## Search over biaxial strain in its plane for the electron affinity of HfIN (single layer)

HfIN (single layer): the biaxial strain in its plane that gives an electron affinity of 4.23 eV within 0.01 eV is sought. Each run uses optB88-vdW in VASP. Only -2, -1, 0, +1 and +2 % are open for calculation.

The starting run, at +1 %, yields 4.36 eV. The value is above target. To find the direction, a second run at 0 % gives 4.31 eV. Drawing a line through the last two results gives about -1.6 %. At -2 % the result is 4.16 eV. A straight line through the last two runs reaches the target near -1.1 %. Nearest available setting -1 % gives 4.24 eV. Close enough to the target of 4.23 eV. Search finished.